Sought: a crystal among 11 crystals of three elements with a cohesive energy of 3.65 eV/atom, to within 0.09 eV/atom. Calculations use PBE+D3(BJ) in the unnamed code, one candidate after another.

The table gives the mean atomic mass, already known, for every candidate.

```
candidate                  mean atomic mass (u)
Ge2Sb2Te5 (Cm)                              114
ZnSnN2 (Pna2_1)                              53
MgO2H2 (P-3m1)                               12
CsCaF3 (cubic perovskite)                    46
CsGeBr3 (Pm-3m)                              89
GeSb2Te4 (R-3m)                             118
GeSb2Te4 (R3m)                              118
HfSiO4 (I4_1/amd)                            45
ZrGeTe (P4/nmm)                              97
LiInTe2 (chalcopyrite)                       94
SnSeS (P3m1)                                 77
```

Within crystals of three elements, mean atomic mass and cohesive energy mostly move in opposite directions in earlier results, with a higher mean atomic mass giving a lower cohesive energy. This guides which candidate comes next. The search starts with CsGeBr3, which gives 3.06 eV/atom. The result is too low. Next is SnSeS, whose mean atomic mass is lower at 77 u, and it gives 3.62 eV/atom. This crystal is the one that was looked for, so the search ends here.